### Tuning the volume per atom of InCuBr4 (C2/m) through the biaxial strain in the (100) plane

The task is to find the biaxial strain in the (100) plane at which InCuBr4 (C2/m) has a volume per atom of 26.374 Å³, within 0.090 Å³. Calculations with PET-MAD-S 1.6+D3(BJ), run in UPET, provide the answer. The available runs cover -2.4, -1.2, 0, +1.2 and +2.4 % and nothing in between.

The first run, at −2.4 %, gives 25.489 Å³. So far the result is too low, and stretching a crystal usually gives it more volume. That points the search toward 0 %, where the value becomes 26.368 Å³. This result falls inside the tolerance, and the search stops here.